For CoPdO2 (R-3m), the biaxial strain in the (0001) plane is to be found at which the density equals 8.314 g/cm³ within 0.020 g/cm³. To this end, a series of calculations is performed in SIESTA 5.4.2 with LDA. Runs were possible at -1, 0, +1 and +2 % only, and the discussion below is confined to these settings.

A first run is made at −1 %, yielding 8.480 g/cm³. At +1 %, the calculation gives 8.242 g/cm³. This setting was selected because the preceding value was too high and because stretching a crystal usually lowers its density. A straight line through the last two results reaches the target at about +0.4 %. The nearest available setting is 0 %, which gives 8.360 g/cm³. A linear interpolation between the results for 0 % and +1 % suggests that the target of 8.314 g/cm³ would be reached at approximately +0.4 %. These two settings are neighbours, however, and neither yields a result within the tolerance, so the search ends without a match. The closer of them is 0 %, with 8.360 g/cm³.